For Ca3PbF8 (Cmmm), I'm looking for the biaxial strain in the (001) plane that gives an in-plane stress of −3.46 GPa ± 0.40 GPa, using PBEsol in SIESTA 5.4.2. The settings we could run are -3, -1.5, +1.5 and +3 %. Nothing in between was computed.

Starting at +3 % gives 3.58 GPa. The value so far is too high. Since more stretching needs more tensile stress, the next run goes to +1.5 %, which gives 1.90 GPa. A linear estimate gives about −3.3 %. The closest available setting is −3 %, with −4.29 GPa. With the target bracketed by −3 % and +1.5 %, −1.5 % is the next setting to try, and it gives −2.06 GPa. Between −3 % and −1.5 % there is no other setting, and the target of −3.46 GPa sits between their results. Neither is within the tolerance. The nearer one is −3 %, giving −4.29 GPa. Drawing a straight line between the two gives about −2.4 % for the target.